# Candidates among crystals of space group Pmm2 for a required effective hole mass

To find which of 11 crystals of space group Pmm2 has an effective hole mass of 0.486 mₑ within 0.060 mₑ, calculations with PBE in GPAW 26.7.0 were carried out candidate by candidate. Before the present calculations, all structures had been relaxed using PBEsol. For each candidate, the band gap is known from previous calculations and is shown in the table below.

```
candidate    band gap (eV)
ZnCdSeS                1.0
Zr3TiS8                0.8
Al5InP6                1.4
MgZnHg2Te4             0.4
AlInAsP                1.1
YScAl2N4               0.8
Al5InSb6               1.1
Ba3CdSn4O12            1.1
CaTi2SnO6              1.8
Ta3SbO10               1.4
Al5InAs6               1.3
```

Among crystals of space group Pmm2, a larger band gap has been found in earlier results to go mostly with a larger effective hole mass, and the choice of candidates was guided accordingly. For Ta3SbO10, the first candidate, the calculation gave 2.111 mₑ. This result is too high, so a candidate with a smaller band gap was taken next: MgZnHg2Te4, with a band gap of 0.4 eV. It gave 0.114 mₑ. This result is too low, so a candidate with a larger band gap was taken next: YScAl2N4, with a band gap of 0.8 eV. It gave 0.431 mₑ. The result matches the target of 0.486 mₑ, and the search among the crystals was ended.